**Which of the crystals of four elements has the wanted density**

Which of 15 crystals of four elements has a density of 9.12 g/cm³, within 0.30 g/cm³? The density is calculated for one candidate at a time, with r2SCAN in VASP 6.6.1.

The mean atomic mass is known for all candidates. It is listed below.

| candidate | structure | mean atomic mass (u) |
|---|---|---|
| K2Mg2SbAs | Imma | 53.9 |
| Sr2PtTeO6 | C2/m | 59.4 |
| LuCuHgAs2 | P3m1 | 117.8 |
| Li6PBrO5 | F-43m | 17.9 |
| Ca10ZnCdO12 | C2/m | 32.1 |
| CdCu2SnSe4 | Aem2 | 84.3 |
| TiTaNbIr9 | P4mm | 171.0 |
| K3TaBi2O9 | P4/mmm | 57.3 |
| Li8Al3GaRh4 | P-43m | 38.6 |
| Si2Ge2SnC | I-4m2 | 55.4 |
| Cu2H3ClO3 | R-3m | 23.7 |
| TiAlCoCu | P4mm | 49.3 |
| Cu3Au2PdSn6 | R3 | 116.9 |
| ZrSnPb2O6 | Pm | 72.0 |
| CuGeSbSe | R3m | 84.2 |

Earlier results for crystals of four elements show a trend. Those with a higher mean atomic mass mostly have a higher density. We use this to guide the choice.

First, Cu2H3ClO3 is calculated. The result is 3.75 g/cm³. Since the value is too low, we move to a higher mean atomic mass. The candidate is ZrSnPb2O6 (72.0 u), which gives 8.38 g/cm³. A straight line through the last two results puts the target at a mean atomic mass of about 79.7 u. Of the candidates left, CuGeSbSe comes nearest, with 84.2 u. It gives 5.72 g/cm³. This goes against the rule of thumb. CuGeSbSe moved the result away from the target, so other factors besides the mean atomic mass matter. The search continues. Since the value is too low, we move to a higher mean atomic mass. The candidate is LuCuHgAs2 (117.8 u), which gives 8.95 g/cm³. The value fits the target within the tolerance. The search ends after four runs.